Finding a crystal with a given minimum direct gap among crystals of space group Cc that contain selenium

Calculations with HSE06@PBE in GPAW are used to search 10 crystals of space group Cc that contain selenium. The target is a minimum direct gap of 1.96 eV, with a tolerance of 0.06 eV. One candidate is calculated at a time. Each structure had first been relaxed with a different method, PBEsol.

For every candidate, the mean atomic mass is already known. The table lists it.

| candidate | mean atomic mass (u) |
|---|---|
| BaTeSe | 114.63 |
| Ga2SeS2 | 56.51 |
| GaAgSeS | 72.16 |
| GaAgTeSe | 96.04 |
| BaSeS | 82.79 |
| Ga2Se3 | 75.27 |
| BiSbSe3 | 113.53 |
| SiSe2 | 62.01 |
| Sr2SeSO2 | 53.04 |
| BaSeO | 77.43 |

Earlier results for crystals of space group Cc that contain selenium show a pattern. Those with a higher mean atomic mass mostly have a smaller minimum direct gap. This guides the choice of candidates. The first candidate is Sr2SeSO2. Its minimum direct gap comes out as 2.33 eV. The result lies above the target. We therefore turn to a crystal with a higher mean atomic mass: SiSe2, at 62.01 u. Its value is 2.92 eV. This result for SiSe2 runs against the rule of thumb. Other factors besides the mean atomic mass play a part. The search proceeds. Because the value is above the target, we look for a higher mean atomic mass and take GaAgTeSe (96.04 u). Its result is 1.12 eV. A straight line through the two latest results suggests a mean atomic mass of about 80.16 u. Since BaSeS lies nearest, at 82.79 u, it is calculated next. The value is 1.96 eV. The result matches the target of 1.96 eV. This crystal is the one sought.